Our question is this: which biaxial strain in the (0001) plane brings the mean nearest-neighbour distance of GeSn3Te3Se (R3m) to 2.8360 Å, to within 0.0020 Å? To find out, we run calculations with PBEsol in Quantum ESPRESSO 7.5. The available settings are -3, -2, -1 and 0 %, and runs can only be done at these values.

The first run, at 0 %, gives 2.8475 Å. The current result is too high. We can use what we know, namely that stretching a crystal usually moves its atoms apart, to pick -2 % as the next setting. It gives 2.8291 Å. If we draw a straight line through the last two results, it hits the target at about -1.3 %. We run the nearest available setting, -1 %, and get 2.8400 Å. No setting hits the target of 2.8360 Å. It falls between the results for -2 % and -1 %, which sit next to each other, yet both miss by more than the tolerance. The nearest result comes from -1 %: 2.8400 Å. Drawing a straight line between the two gives an estimate of about -1.4 %.